Finding the pressure that gives Rb2Te (P6_3/mmc) a chosen effective hole mass

The task is to find the pressure at which Rb2Te (P6_3/mmc) has an effective hole mass of 0.414 mₑ, to within 0.005 mₑ. The calculations use vdW-DF-cx in SIESTA 5.4.2. The crystal structures used here had been relaxed beforehand with LDA. Only the following settings are available for runs: 0, 1.5, 3, 4.5 and 6 GPa.

A first calculation at 0 GPa yields 0.450 mₑ.

The result at the extreme setting exceeds the target, which leaves settings on a single side. Of these, 1.5 GPa is the next to run, and it returns 0.414 mₑ. The result at 1.5 GPa, 0.414 mₑ, is close enough to 0.414 mₑ, and we stop after two runs.